At which biaxial strain in the (0001) plane does the band gap of SiGe5Sn3C9 (P31m) come to 2.249 eV, within 0.020 eV? This is determined below with GLLB-SC in GPAW. Prior to these calculations, the structures were relaxed with PBEsol. The settings considered here are restricted to -2, -1, 0, +1 and +2 %.

At 0 %, a value of 2.159 eV is obtained. Since the value is too low and the direction of change is not yet known, a second calculation is carried out at -2 %, yielding 1.919 eV. From a straight line through the two most recent results, the target is expected at about +0.8 %. The run is made at +1 %, the nearest available setting, and gives 2.256 eV. With this value, the target of 2.249 eV is met within the tolerance, so the search was ended after three runs.